# Matching a wanted minimum direct gap within crystals that contain selenium

Target: a minimum direct gap of 1.096 eV, with a tolerance of 0.070 eV, from a pool of 11 crystals that contain selenium. We calculate candidates one by one with PBEsol+SOC in GPAW 26.7.0. Before these calculations, the structures had been relaxed with PBEsol.

Listed below is the known mean atomic mass for each of the candidates.

```
candidate             mean atomic mass (u)
ZnCd3Se2S2 (Cmm2)                     78.1
VCu3Se4 (P-43m)                       69.7
GeSe2 (I-42d)                         76.9
ZnCd3Se4 (Pm)                         89.8
MgSe2 (Pa-3)                          60.7
CsKMgSe2 (P-4m2)                      70.9
MgScSe2I (I-4m2)                      70.8
MgZnSeS (P3m1)                        50.2
SrLi4Se2Br2 (P4/mmm)                  48.1
SrLi4Se2Cl2 (P4/mmm)                  38.2
Na2Se (antifluorite)                  41.7
```

The choice follows a trend seen for crystals that contain selenium. Earlier results show that a higher mean atomic mass mostly comes with a smaller minimum direct gap. Starting with CsKMgSe2, we get 1.716 eV. Above the target, so a higher mean atomic mass is next: ZnCd3Se4 with 89.8 u. Result: 0.473 eV. Drawing a line through the last two points, the target sits near a mean atomic mass of 80.3 u. ZnCd3Se2S2 comes closest with 78.1 u and gives 0.748 eV. Too low, which points to a lower mean atomic mass. GeSe2, at 76.9 u, gives 1.542 eV. After four runs, the picture is this: the rule points to a mean atomic mass somewhere from 76.9 u to 78.1 u, and we have no untried candidate inside that range. The nearest result came from ZnCd3Se2S2, with 0.748 eV.